A target volume per atom among crystals that contain bromine

Which of 12 crystals that contain bromine has a volume per atom of 24.74 Å³, within 0.80 Å³? The volume per atom is calculated with r2SCAN in VASP 6.6.1, one candidate at a time. Each candidate comes with a known mean atomic mass:

```
candidate     structure  mean atomic mass (u)
Sr2IBr2Cl          P3m1                    83
In2BrCl            Amm2                    86
Cs2AgBiI4Br2     I4/mmm                   125
KLiBr2           P4/mmm                    51
CsHgIBr2         P4/mmm                   124
CsSnI2Br           Imma                   117
Y2Br3N             Ibam                    72
CsPbBr2Cl        P4/mmm                   107
K2PdBr3Cl          Amm2                    66
CsSnIBr2           Amm2                   108
SrAgSBr          P4/nmm                    77
KAgBr2            P-3m1                    77
```

Earlier results for crystals that contain bromine show that those with a higher mean atomic mass mostly have a larger volume per atom, and this guides the choice. SrAgSBr comes first. Its volume per atom is 25.90 Å³. Too high, so the search moves to a lower mean atomic mass. Y2Br3N, at 72 u, gives 24.42 Å³. It is therefore the crystal that was sought, and no further candidates need checking.